### Screening crystals of space group P-4m2 by c-axis thermal expansion coefficient at 300 K

The question here is which of 9 crystals of space group P-4m2 has a c-axis thermal expansion coefficient at 300 K of 2.91 ×10⁻⁶/K, within 0.10 ×10⁻⁶/K. The c-axis thermal expansion coefficient at 300 K is calculated one candidate at a time with PBEsol in Quantum ESPRESSO 7.5. The following table shows the shear modulus of the candidates, which is known from earlier calculations.

```json
[
  {"candidate": "Ga2AsP", "shear modulus (GPa)": 48},
  {"candidate": "GaBAs2", "shear modulus (GPa)": 67},
  {"candidate": "GeSiC2", "shear modulus (GPa)": 167},
  {"candidate": "GaBP2", "shear modulus (GPa)": 84},
  {"candidate": "AlBP2", "shear modulus (GPa)": 75},
  {"candidate": "B2PN", "shear modulus (GPa)": 214},
  {"candidate": "InBN2", "shear modulus (GPa)": 114},
  {"candidate": "Si3Ge", "shear modulus (GPa)": 60},
  {"candidate": "AlBAs2", "shear modulus (GPa)": 62}
]
```

Among crystals of space group P-4m2, the c-axis thermal expansion coefficient at 300 K has mostly been found to decrease as the shear modulus becomes higher in earlier results, so this helped decide which candidate to try next. The first calculation is for AlBP2 and gives 3.37 ×10⁻⁶/K. Since the result is above the target, a crystal with a higher shear modulus is chosen next. This is GaBP2, whose shear modulus is 84 GPa, and it gives 4.75 ×10⁻⁶/K. Here the rule of thumb fails, because the result for GaBP2 moved away from the target. The shear modulus alone does not decide the outcome, so the search continues. Since the result is above the target, a crystal with a higher shear modulus is chosen next. This is GeSiC2, whose shear modulus is 167 GPa, and it gives 2.96 ×10⁻⁶/K. This is within the tolerance of the target, so this crystal is the one that was looked for.